### A crystal with a set longitudinal speed of sound, chosen from crystals that contain manganese

One candidate at a time, SevenNet-l3i5 calculations in SevenNet 0.13.0 give the longitudinal speed of sound of 14 crystals that contain manganese, with the aim of reaching 3.87 km/s within 0.08 km/s.

The following table lists the mean nearest-neighbour distance of each candidate, taken from earlier calculations.

```
candidate     structure  mean nearest-neighbour distance (Å)
Mn3Co2Pt5          P2/m                                2.632
VMn3N             Pm-3m                                2.006
Mn4ZnCdS8         F-43m                                2.347
MnZn3        Cu3Au type                                2.705
MnFeCo6          P4/mmm                                2.450
Mn2FeNi            P2/m                                2.437
Mn2FeSn            Ama2                                2.503
MnFe3CoPd3         Pmm2                                2.548
Li4VMnCo2P4       I-42m                                2.384
MnFe2NiB2          Cmm2                                2.133
SrMnWO6            P312                                2.002
MnAg3        Cu3Au type                                2.902
MnCo4Ni3          P-4m2                                2.470
Mn2Co4HgGe         R-3m                                2.460
```

Since earlier results for crystals that contain manganese show that those with a larger mean nearest-neighbour distance mostly have a lower longitudinal speed of sound, the mean nearest-neighbour distance of each candidate offered a guide to where its longitudinal speed of sound would lie. Starting with Mn2FeNi, the calculation gives 6.31 km/s. This is too high, so a crystal with a larger mean nearest-neighbour distance is next: MnAg3, whose mean nearest-neighbour distance is 2.902 Å. It gives 3.84 km/s. This is the crystal sought, since its result meets the target of 3.87 km/s.